The aim is a crystal among 11 crystals that contain selenium whose formation energy is −0.40 eV/atom, within 0.04 eV/atom. The formation energy is obtained with PBEsol in GPAW for one candidate after another. Below, each candidate is listed with its known mean atomic mass.

```
candidate    structure  mean atomic mass (u)
Ca5TeSe4          I4/m                  64.4
Cd4Te3Se            Cm                 113.9
AgTe2Se         I4/mmm                 110.5
NaSc2AgSe4      P4/mmm                  67.1
AlGaSe3           C2/m                  66.7
Cd2Pb2Te3Se       P3m1                 137.6
Pb3Se2S         I4/mmm                 135.3
Mg3Zn3Te5Se       P3m1                  82.2
AlSbSe2O2         Cmmm                  56.4
ZnCdHgSe3         Imm2                 102.5
BiSeCl            Pnma                 107.8
```

Among crystals that contain selenium, a higher mean atomic mass has mostly gone with a higher formation energy in earlier results. The search uses this to pick the next candidate. For BiSeCl, the first candidate, the formation energy comes out as −0.67 eV/atom. With the value too low, the next candidate is Cd4Te3Se, with a higher mean atomic mass (113.9 u). It yields −0.41 eV/atom. This is the crystal sought. The search took two runs.